**Finding the biaxial strain in the (001) plane that gives WMo2 (C2/m) a target density**

The aim is to find the biaxial strain in the (001) plane that brings the density of WMo2 (C2/m) to 13.271 g/cm³, with a tolerance of 0.030 g/cm³. Runs were done with PET-OMAD-S in UPET 0.3.1. Calculations can be carried out at -2, -1, 0, +1 and +2 % only.

Starting at 0 %, the result is 13.451 g/cm³. The value so far is too high. Since stretching a crystal usually lowers its density, the next run uses +1 %, which gives 13.320 g/cm³. The last step went the right way but not far enough, so +2 % is tried next. It gives 13.190 g/cm³. No available setting reaches the target of 13.271 g/cm³ within tolerance. It is bracketed by the neighbouring settings +1 % and +2 %, of which +1 % is closer, with 13.320 g/cm³. From a straight line between the two results, the target would be met at about +1.4 %.